We search 14 crystals that contain silicon for a maximum instantaneous d-shell moment of 1.323 μB, within 0.030 μB, calculating one candidate after another with PBEsol+DMFT as implemented in w2dynamics. Before these calculations, all structures were relaxed with r2SCAN. DMFT describes the paramagnet at 600 K.

For reference, the following table lists the maximum lasting d-shell moment of each candidate, taken from earlier calculations.

| candidate | structure | max. lasting moment of a d shell (μB) |
|---|---|---|
| PdPt3Si4 | Pm | 0.01 |
| CoSiGe | half-Heusler | 0.03 |
| TaMoSi | P-62m | 0.09 |
| TaMoSi | Fmmm | 0.14 |
| NiPd2IrSi4 | Pm | 0.03 |
| Ti2Si | P-62m | 0.14 |
| VMo4Si2Ge | I4/mcm | 0.19 |
| Ni2Si | antifluorite | 0.07 |
| RuSiO4 | Cmmm | 0.90 |
| ZnCo2Si | P4/mmm | 0.17 |
| NbWSiC | Pmm2 | 0.06 |
| WMoSiGe3 | Amm2 | 0.04 |
| HfTiSi3Ge | C2 | 0.04 |
| Nb3Si | Pm-3n | 0.14 |

Looking at earlier results for crystals that contain silicon, a larger maximum lasting d-shell moment usually comes with a larger maximum instantaneous d-shell moment. The search makes use of this.

1. The first candidate is VMo4Si2Ge, with a maximum instantaneous d-shell moment of 1.850 μB.
2. With the result above the target, we try PdPt3Si4, whose maximum lasting d-shell moment of 0.01 μB is smaller. Its result is 0.775 μB.
3. A linear estimate through the two most recent results gives a maximum lasting d-shell moment of about 0.10 μB. Of the candidates still available, TaMoSi (P-62m) lies nearest at 0.09 μB, and its result is 1.708 μB.
4. A straight line through the last two results puts the target at a maximum lasting d-shell moment of about 0.06 μB. Of the remaining candidates, NbWSiC (0.06 μB) comes closest, and it gives 1.683 μB.
5. The last result is too high, which points to a crystal with a smaller maximum lasting d-shell moment. For CoSiGe, with 0.03 μB, we get 1.300 μB.

This is the crystal we were looking for, so the search stops here.